We ask at which biaxial strain in the (110) plane the in-plane stress of CsTlF3 (Fm-3m) reaches -0.39 GPa, within 0.07 GPa, and answer this with PBE calculations in VASP. Runs are available at -1.6, -0.8, +0.8 and +1.6 % and at no other settings.

Our first calculation was done at +0.8 %. It yields 0.30 GPa.

The value so far is too high. Since more stretching needs more tensile stress, the next run moved to -0.8 %, which gave -0.35 GPa. This is close enough to -0.39 GPa to satisfy the tolerance, and the search stops at this point.